For AgInTe2 (I-42d), the biaxial strain in the (100) plane is sought at which the volume per atom equals 33.930 Å³ to within 0.030 Å³. The runs are done with r2SCAN in the unnamed code. Runs are available only at -2.4, -1.6, -0.8 and 0 %.

At 0 %, the first result is 34.093 Å³. It is known that stretching a crystal usually gives it more volume. The value so far being too high, -1.6 % was chosen next and gave 33.724 Å³. A linear estimate points to roughly -0.71 %, so the next run is at the nearest setting, -0.8 %. It gives 33.913 Å³. This meets the target of 33.930 Å³ within the tolerance, and the search stops after three runs.